### Minimum direct gap across crystals of two elements: locating a match

Task: among 10 crystals of two elements, find one with a minimum direct gap of 3.339 eV, within 0.100 eV. The minimum direct gap is calculated one candidate at a time with PBEsol+U in VASP 6.6.1. The volume per atom of every candidate is known from earlier calculations and listed below.

| candidate | structure | volume per atom (Å³) |
|---|---|---|
| CuI | zinc blende | 26.5 |
| AgCl | wurtzite | 25.4 |
| PbS | P6_3/mmc | 31.4 |
| MgO | rock salt | 9.3 |
| CdS | wurtzite | 24.9 |
| SiO2 | Fd-3m | 17.1 |
| GeO2 | Fd-3m | 21.7 |
| ZrO2 | fluorite | 10.8 |
| CuCl | wurtzite | 18.6 |
| MgS | wurtzite | 22.5 |

Among crystals of two elements, those with a larger volume per atom mostly have a smaller minimum direct gap, according to earlier results. The choice follows that.

To begin, ZrO2 was calculated. It gives 3.752 eV.

The last result is above the target, so the search moves to a larger volume per atom. SiO2, with 17.1 Å³, gives 5.481 eV.

The result for SiO2 moved away from the target, against the rule of thumb. Volume per atom is not all that counts. To bring the value down, the next candidate has a larger volume per atom: CuI (26.5 Å³). It returns 1.905 eV.

Linear estimate from the last two results: a volume per atom near 22.7 Å³. Of the remaining candidates, MgS, at 22.5 Å³, comes nearest. Result: 3.317 eV.

Done in four runs: this crystal is the one that was looked for.